### Searching among crystals that contain gallium for a given formation energy

The task was to find which of 11 crystals that contain gallium had a formation energy of -0.2580 eV/atom, within 0.0400 eV/atom. The formation energy was calculated with PET-OMAD-S in UPET for one candidate at a time.

The known mean atomic mass of the candidates is listed in the next table.

| candidate | structure | mean atomic mass (u) |
|---|---|---|
| YGa2N3 | I-4m2 | 45.1 |
| MgGaAgPt | F-43m | 99.2 |
| Li3GaIn | R3m | 41.1 |
| AlGa3Ag4S8 | C2 | 57.8 |
| GaIn7As8 | Pmm2 | 92.1 |
| AgGaS2 | Pmn2_1 | 60.4 |
| AlGaIn4As6 | P3m1 | 83.8 |
| Al2GaN3 | I-4m2 | 27.6 |
| Sc3Al2GaN6 | Cm | 28.5 |
| AlGaSbP | Cm | 62.4 |
| Al3Ga3Sb5As | P3m1 | 81.2 |

Earlier results for crystals that contain gallium showed that those with a higher mean atomic mass mostly had a higher formation energy, and this was used to guide the choice of candidates.

I started with AgGaS2, which gave -0.4313 eV/atom. Because the result was too low, the search turned to a higher mean atomic mass. AlGaSbP, with a mean atomic mass of 62.4 u, gave -0.2475 eV/atom. The result was within the tolerance, so this crystal was the one looked for.